Here the question is which of 11 crystals of three elements reaches an electronic permittivity of 4.88 within 0.10, answered by calculating one candidate at a time with PBEsol in VASP.

The band gap of each candidate, known from earlier calculations, is listed in the following table.

| candidate | band gap (eV) |
|---|---|
| Ga3AlN4 (Amm2) | 2.20 |
| Sc2C3N6 (C2/m) | 1.70 |
| MgSiN2 (R3m) | 1.52 |
| Li2CuCl3 (P-3m1) | 2.35 |
| Cs4IBr3 (Im-3m) | 4.10 |
| MgNb2O6 (P4_2/mnm) | 2.22 |
| GaAl3N4 (Pm) | 3.45 |
| K4BrCl3 (Pm-3m) | 4.84 |
| Ga3InO6 (R3) | 2.10 |
| Al2GaN3 (I-4m2) | 3.14 |
| KAlTe2 (I4/mcm) | 1.61 |

Since, for crystals of three elements, a larger band gap has mostly been found together with a lower electronic permittivity, this trend served as a guide for the choice. For KAlTe2, the first candidate, the result is 6.66. As the value is above the target, Al2GaN3 is chosen next for its larger band gap of 3.14 eV, and it gives 4.99. From a straight line through the two most recent results, the target corresponds to a band gap of roughly 3.24 eV. The nearest remaining candidate, GaAl3N4 (3.45 eV), gives 4.84. This matches 4.88 within the tolerance, and the search ends with this crystal.